Which of 10 crystals of four elements has an elastic constant C33 of 426 GPa, to within 10 GPa? The elastic constant C33 is calculated with PBE in VASP, one candidate at a time.

From earlier calculations, the candidates have the following values of mean nearest-neighbour distance.

| candidate | structure | mean nearest-neighbour distance (Å) |
|---|---|---|
| K2Ca2BiAs | P4mm | 3.20 |
| Sr2HfSnO6 | P4/m | 2.19 |
| Sr2TiPbO6 | P4mm | 2.11 |
| Cs2SnPbCl6 | P4/mmm | 3.06 |
| YScInN3 | P-3m1 | 2.34 |
| RbScPBr | R3m | 2.89 |
| Sr2TlAsI2 | P-6m2 | 3.35 |
| Li2TaAsO6 | P4/m | 1.97 |
| Ca2ZnCdSe4 | P4/mmm | 2.90 |
| ZnAlInSe4 | I-4 | 2.47 |

For crystals of four elements, earlier results link a larger mean nearest-neighbour distance with a lower elastic constant C33 in most cases. That trend steers the choice of candidate.

First candidate: Ca2ZnCdSe4. It gives 99 GPa.

Since the value is too low, Li2TaAsO6 is chosen for its smaller mean nearest-neighbour distance of 1.97 Å. Its result is 432 GPa.

This is the crystal that was looked for, so the search ends here.